This section searches 9 crystals of space group P3m1 that contain arsenic for a density of 10.16 g/cm³ within 0.20 g/cm³, calculating one candidate at a time with PBE in VASP. The candidates are listed below with their mean atomic mass, which is known beforehand.

| candidate | mean atomic mass (u) |
|---|---|
| NiRhBiAs | 111.4 |
| AlWAs2 | 90.2 |
| Al2GaSb2As | 73.7 |
| Al3GaAs2N6 | 32.0 |
| GaSbAsN | 70.1 |
| AlIn2Sb2As | 95.8 |
| AlTlAsP | 84.3 |
| Al3SbAsP | 51.4 |
| AlGaSbAs | 73.3 |

Earlier results for crystals of space group P3m1 that contain arsenic show that those with a higher mean atomic mass mostly have a higher density. This guides the choice of the next candidate. AlIn2Sb2As is calculated first and gives 4.97 g/cm³. Too low a result calls for a higher mean atomic mass. The candidate NiRhBiAs, at 111.4 u, gives 10.16 g/cm³. With this result the search among the crystals is complete, after two runs.